Which biaxial strain in the (001) plane brings the band gap of Si5SnC6 (Cm) to 1.770 eV, within 0.010 eV, was established by successive optB86b-vdW calculations with VASP 6.6.1. The atomic positions and cell shapes had been optimized beforehand with r2SCAN. Calculations are available only at -3.6, -2.4, -1.2 and 0 %, so the search is confined to these settings.

At 0 %, the initial run yields 2.053 eV. With the first run placed at one end of the range of settings and its result too high, the remaining candidates all lay on one side, and the following run, at -1.2 %, gave 1.966 eV. From the last two runs, a linear estimate puts the target at roughly -3.9 %. The closest setting that can be used is -3.6 %, where the value is 1.771 eV. This is close enough to the target of 1.770 eV, and the search ended after three runs.